At what shear strain between [001] and [010] does Ga2In4As3P3 (Cm) have a band gap of 0.58 eV, within 0.01 eV? Calculations with r2SCAN+D3(BJ) in the unnamed plane-wave code answer this. Structural relaxation preceded these calculations and was done with r2SCAN. The data cover the settings 0, +1.8, +3.6 and +5.4 % and no others.

The search begins at 0 %, with a result of 0.63 eV.

Too high a value at the very first setting, which lies at one end of the range, leaves settings on one side only. Of these, +1.8 % is tried next and gives 0.61 eV.

A further step in the same direction, to +5.4 %, returns 0.54 eV.

Drawing a straight line through the two latest results puts the target near +3.3 %. At +3.6 %, the nearest setting, the result is 0.58 eV.

That result meets the target of 0.58 eV within the tolerance, so no further runs are needed.